Here the goal is a volume per atom of 13.093 Å³ for Si3GeC2 (C222), within 0.040 Å³, and the setting to vary is pressure. All runs use PBEsol in GPAW 26.7.0. Settings other than 0, 3, 6 and 9 GPa could not be run, so only those values are covered.

A first run at 0 GPa yields 13.326 Å³. Given that pressure lowers the volume per atom and that the result is too high, 6 GPa is next. That run returned 12.828 Å³. Drawing a straight line through the last two points puts the target near 2.8 GPa. At 3 GPa, the closest setting available, the result is 13.066 Å³. Close enough: the result is within tolerance, and three runs were needed in total.